Using SevenNet-l3i5 in SevenNet, we search for the pressure that gives La2V2O9 (C2/m) a volume per atom of 12.84 Å³, within 0.05 Å³. The choice is limited to 0, 2.5, 5, 7.5 and 10 GPa, because runs were possible only at these settings.

At 0 GPa, the first calculation gives 13.66 Å³. Up to this point the value was too high. It is known that pressure lowers the volume per atom, so the search moved to 2.5 GPa and obtained 13.37 Å³.

From a straight line through the last two runs, the target should be reached near 7.1 GPa. The run at 7.5 GPa, the nearest available setting, gives 12.84 Å³. The result lies close enough to 12.84 Å³ to count as a match, and the search stopped here.